The task is to find, among 11 crystals that contain germanium, a crystal whose shear modulus is 78.50 GPa, allowing a deviation of 3.00 GPa. We calculate the candidates one after another with PBEsol in CP2K. The table below lists the volume per atom of each candidate, as known from earlier calculations.

```
candidate,structure,volume per atom (Å³)
InNi4Ge3,Im-3m,13.49
SiGe,Cm,21.91
SiGe,P-3m1,21.86
LiPd2Ge,Heusler,13.70
Ge3N4,P6_3/m,12.76
TiNiGe,half-Heusler,14.76
SiGe2,Cmcm,22.46
BaGeO3,cubic perovskite,12.29
Ge2SnPb,P-4m2,31.48
GeSnTeSe,P4/mmm,27.65
GeTe,rock salt,26.90
```

To choose among the candidates, we can draw on earlier results for crystals that contain germanium. In these, crystals with a larger volume per atom mostly have a lower shear modulus. For the first run we choose Ge2SnPb, and obtain 22.02 GPa. We are below the target, so we look for a smaller volume per atom. The choice falls on SiGe (P-3m1), with 21.86 Å³, which gives 52.14 GPa. The last two results define a straight line, which reaches the target at a volume per atom of approximately 13.44 Å³. The remaining candidate nearest to this is InNi4Ge3, with 13.49 Å³, and it gives 23.02 GPa. Against our expectation, InNi4Ge3 takes us further from the target. Evidently the volume per atom does not determine the result on its own. Since the value is too low, the next candidate should have a smaller volume per atom. We take BaGeO3 (12.29 Å³) and find 112.79 GPa. A straight line through the last two results places the target at a volume per atom of about 12.75 Å³. Of the remaining candidates, Ge3N4 comes nearest, with 12.76 Å³, and it gives 78.25 GPa. This is the crystal we were looking for, and the search ends here after five runs.